Calculations with PBEsol in Quantum ESPRESSO are used to find the biaxial strain in the (001) plane at which the phonon-limited hole mobility at 300 K in the strained plane of BeSe (zinc blende) comes to 456 cm²/(V s), to within 10 cm²/(V s). Mobilities combine HSE06 bands (VASP) with GGA electron–phonon couplings (Quantum ESPRESSO). Calculations are available only at -2.25, -1.5, -0.75 and 0 %.

At 0 %, the starting point, the calculation gives 280 cm²/(V s).

A value that is too low at the very edge of the range leaves only one direction open. Accordingly, -0.75 % is tried next, with a result of 328 cm²/(V s).

A linear estimate from the last two runs places the target at about -2.75 %. The run is made at -2.25 %, the nearest available setting, and gives 560 cm²/(V s).

A straight line through the two most recent results suggests the target near -1.58 %. The closest available setting is at -1.5 %, and there the value is 453 cm²/(V s).

The result meets the target of 456 cm²/(V s) within the tolerance, so the search stops after four runs.